### Tuning the volume per atom of HfN (rock salt) by biaxial strain in the (001) plane

The task is to find the biaxial strain in the (001) plane at which the volume per atom of HfN (rock salt) reaches 10.84 Å³, within 0.05 Å³. This is determined by calculations with PBEsol in VASP 6.6.1. Permitted settings for the runs: -2.4, -1.2, 0, +1.2 and +2.4 %.

At 0 %, the calculated value is 11.32 Å³. The current result is too high. Since stretching a crystal usually gives it more volume, the next run uses -2.4 %, on the side this indicates. It gives 10.87 Å³. The deviation from the target is within the tolerance, which ends the search.